We want to know at what strain along [110] under uniaxial stress the density of ScAlGaN3 (I4mm) comes to 4.96 g/cm³, give or take 0.01 g/cm³. To find out, we run MACE-MPA-0 in MACE 0.3.16. The available settings are -3, -1.5, 0, +1.5 and +3 %. Nothing in between can be computed.

Our starting point is 0 %, with a result of 5.02 g/cm³. It helps to remember that stretching a crystal usually lowers its density. Our value is too high, so +1.5 % is the next setting on the right side, and it gives 4.99 g/cm³. The linear estimate from the last two runs is about +3.0 %. At +3 %, the nearest available setting, we get 4.96 g/cm³. With 4.96 g/cm³ at +3 %, we are within tolerance, so the search ends here after three runs.

Below is the full list of runs, kept in the order in which they were made.

```
strain (%)  density (g/cm³)
0                      5.02
1.5                    4.99
3                      4.96
```